Strain along [001] under uniaxial stress as a control on the minimum direct gap of SnH5CI3N2 (Amm2)

We want the minimum direct gap of SnH5CI3N2 (Amm2) at 1.069 eV, within 0.010 eV. Calculations with r2SCAN in VASP 6.6.1 tell us which strain along [001] under uniaxial stress achieves this. We restrict the search to -2.4, -1.2, 0, +1.2 and +2.4 %, since these are the only settings at which a run is possible.

At +1.2 %, our first run yields 0.998 eV. The result is below the target. To find the direction, we run at -1.2 % as well, and obtain 0.865 eV. The last two runs, joined by a straight line, put the target at about +2.5 %. We take +2.4 % as the nearest setting and find 1.064 eV. The run at +2.4 % yields 1.064 eV and so meets the target of 1.069 eV.